# Finding the thickness of a hydrogen-capped film with (110) faces that gives GeSn (zinc blende) a chosen electron affinity

This search looks for the thickness of a hydrogen-capped film with (110) faces that gives GeSn (zinc blende) an electron affinity of 3.30 eV, to within 0.03 eV. Each run is a PBE calculation in GPAW 26.7.0 with local orbitals. The possible settings are 4.4, 6.6, 8.8 and 11 Å. Values between them were not calculated.

At 11 Å, the first result is 4.00 eV.

A result that is too high at an extreme setting leaves settings on one side only. The search therefore continued with 8.8 Å. This run gave 3.81 eV.

The last run came closer without reaching the target. The search continues to 6.6 Å. This yields 3.61 eV.

The step went in the right direction but fell short. At 4.4 Å, further along, the value is 3.31 eV.

The value is within the tolerance of the target, so the search stopped.